At which share of As replaced by P does the lattice parameter a of AlAs (wurtzite) reach 3.930 Å, within 0.007 Å? I answer this question with calculations using PBEsol in VASP. Calculations are available only at the following settings: 0, 12.5, 50, 87.5 and 100 %.

The run at 0 %, with which I began, gives 4.008 Å. I began at one end of the range of settings, and the result there was too high. All remaining candidates lie on the opposite side, so the second run uses 50 %. It gives 3.934 Å. This lies within the tolerance of the target, so I end the search here, after two runs.